# Screening crystals that contain gallium for a given band gap

The search covers 13 crystals that contain gallium, with the goal of a band gap of 3.43 eV to within 0.07 eV. Candidates are calculated one by one with PW91 as implemented in VASP. The crystal structures were relaxed beforehand with a different method, PBEsol.

For all candidates, the mean atomic mass is available in advance, as shown below.

| candidate | structure | mean atomic mass (u) |
|---|---|---|
| GaAl3N4 | P-43m | 25.84 |
| GaIn3N4 | C2/m | 58.78 |
| GaInAs2 | R3m | 83.60 |
| Al2GaIn4As7 | C2 | 79.10 |
| SrAlGa | P-6m2 | 61.44 |
| GaAlP2 | R3m | 39.66 |
| Al2GaSb2As5 | Cm | 74.18 |
| AlGa2As3 | P3m1 | 65.20 |
| MnGa3Co3Pb | R3 | 81.01 |
| AlGaInP3 | P1 | 50.74 |
| GaN | zinc blende | 41.87 |
| VGaC2 | P6_3mc | 36.17 |
| CsGaSeO | Pmm2 | 74.40 |

In earlier results for crystals that contain gallium, those with a higher mean atomic mass mostly had a smaller band gap. The search relies on this trend when choosing candidates. The search begins with GaN, and the calculation gives 1.77 eV. Since the result is below the target, a crystal with a lower mean atomic mass is chosen next. This is GaAl3N4, whose mean atomic mass is 25.84 u, and its result is 3.46 eV. The target is reached with GaAl3N4, at 3.46 eV. In total, two runs were needed.